Target: a density of 5.6 g/cm³, within 0.2 g/cm³. Candidates: 9 crystals of space group R-3m that contain nitrogen. Each is calculated in turn with SevenNet-0 in SevenNet. For every candidate the mean atomic mass is known in advance:

| candidate | mean atomic mass (u) |
|---|---|
| In2TeN | 92.8 |
| ZnSiN2 | 30.4 |
| Zr2AlN | 55.9 |
| Sc3AlN4 | 27.2 |
| Zr2CN | 52.1 |
| ZrTaCN | 74.5 |
| HfTiN2 | 63.6 |
| Ti4NbN5 | 35.4 |
| Sc3In2N5 | 43.5 |

The choice is guided by earlier results for crystals of space group R-3m that contain nitrogen: where the mean atomic mass is higher, the density is mostly higher as well.

Starting with Ti4NbN5 gives 5.9 g/cm³.

Since the value is too high, ZnSiN2 is tried next for its lower mean atomic mass of 30.4 u. It gives 5.7 g/cm³.

This crystal meets the target of 5.6 g/cm³, and the search ends after two runs.